# Determination of the biaxial strain in the (001) plane at which Ba2HfTiO6 (P4mm) attains a target minimum direct gap

It was to be determined at which biaxial strain in the (001) plane the minimum direct gap of Ba2HfTiO6 (P4mm) comes to 2.45 eV within 0.01 eV. Calculations were performed with GPAW at the PBEsol level. The accessible settings are restricted to -3, -1.5, 0, +1.5 and +3 %, and no runs are possible at any other value.

The starting point was 0 %, for which 2.51 eV was found.
The first value lies above the target. To establish which way to proceed, a second run was carried out at -1.5 %. The result was 2.57 eV.
According to a straight line through the last two runs, the target lies at about +1.5 %. The closest setting available, +1.5 %, gave 2.45 eV.
The target of 2.45 eV is thus met within the tolerance, and the search is ended after three runs.